The target here is a volume per atom of 12.39 Å³ for FeCoCuPd (Pmmm), accepted within 0.03 Å³. Runs at different values of the biaxial strain in the (001) plane are calculated with PBEsol in GPAW until one meets it. Calculations are possible at -3, -1.5, 0, +1.5 and +3 %. Settings in between these values are not covered.

A first run is made at +1.5 %. It gives 12.32 Å³.

A result that is too low can be corrected with a known relation, namely that stretching a crystal usually gives it more volume. Following it, the search continues at +3 %, which gives 12.48 Å³. Since +1.5 % and +3 % are neighbours among the available settings and their results bracket 12.39 Å³ without either being within the tolerance, no setting satisfies the search. The best available is +1.5 %, at 12.32 Å³. Linear interpolation gives about +2.2 % for the target.